We look for the pressure at which InF3 (R-3c) has a lattice parameter c of 14.398 Å. A difference of 0.040 Å is allowed. The runs use AM05 in SIESTA 5.4.2. We can only run the calculation at 0, 5, 10 and 15 GPa. No other settings are available.

We begin with 0 GPa and obtain 14.877 Å.

With the value too high, and knowing that pressure usually shortens the lattice parameters, we choose 10 GPa. This run gives 14.404 Å.

The result at 10 GPa, 14.404 Å, lies within the tolerance. We stop after two runs.